## Reaching a target transverse strain in BaZrO3 (cubic perovskite) by adjusting the strain along [111] under uniaxial stress

This section asks what strain along [111] under uniaxial stress brings the transverse strain of BaZrO3 (cubic perovskite) to 0.46 %. A tolerance of 0.06 % applies, and the calculations use MACE-MPA-0 in MACE. Runs can be carried out at -2, -1, +1 and +2 %, and at no other setting.

A first run at +1 % gives -0.28 %.

The value so far is too low. It is known that a crystal that is stretched in one direction usually shrinks across it. The next run therefore uses -1 %, which gives 0.28 %.

The last two runs define a straight line that meets the target at roughly -1.6 %. The setting -2 % lies closest to this. It gives 0.57 %.

No available setting meets the target of 0.46 %. The results for -2 % and -1 % lie on either side of it. -2 % comes closest, at 0.57 %. Linear interpolation places the target near -1.6 %.